Calculations with rSCAN in VASP are used to find the strain along [111] under uniaxial stress at which the transverse strain of FeCo (CsCl type) equals −0.47 % to within 0.04 %. No settings other than -2, -1, +1 and +2 % can be run.

Starting at +1 %, the result is −0.24 %. The result so far is too high, and a crystal that is stretched in one direction usually shrinks across it. On that basis the search continues with +2 %, which returns −0.47 %. The search ends here, since the result is close enough to the target. Total: two runs.